Among 13 single layers, the search looks for an in-plane Young's modulus of 45 N/m, within 3 N/m. Each candidate is calculated in turn with PET-MAD-S 1.6 in UPET. For each candidate, the mean nearest-neighbour distance from earlier calculations is as follows.

| candidate | mean nearest-neighbour distance (Å) |
|---|---|
| Sb2Te3 | 3.035 |
| Ga2SeS | 2.402 |
| GeSb2Te4 | 2.989 |
| B2PN | 1.556 |
| CdI2 | 3.006 |
| CdF2 | 2.250 |
| TiS3 | 2.242 |
| ZnCdF4 | 2.074 |
| AlGa5Se6 | 2.448 |
| CdCl2 | 2.647 |
| Ga2In2TeSe3 | 2.586 |
| CdBr2 | 2.790 |
| SnSe2 | 2.717 |

Earlier results show a pattern for single layers. Those with a larger mean nearest-neighbour distance mostly have a lower in-plane Young's modulus, which guides the next pick.

The first candidate is TiS3. Its in-plane Young's modulus comes out at 90 N/m. Too high. Next comes SnSe2, with a larger mean nearest-neighbour distance of 2.717 Å, giving 57 N/m. On a straight line through the last two points, the target lies near a mean nearest-neighbour distance of 2.890 Å. GeSb2Te4 (2.989 Å) is nearest and yields 68 N/m. The result for GeSb2Te4 moved away from the target, against the rule of thumb. Mean nearest-neighbour distance is not all that counts. The search goes on. Since the result is too high, the next candidate has a larger mean nearest-neighbour distance. Sb2Te3 (3.035 Å) gives 44 N/m. This is the crystal that was sought, and the search ends.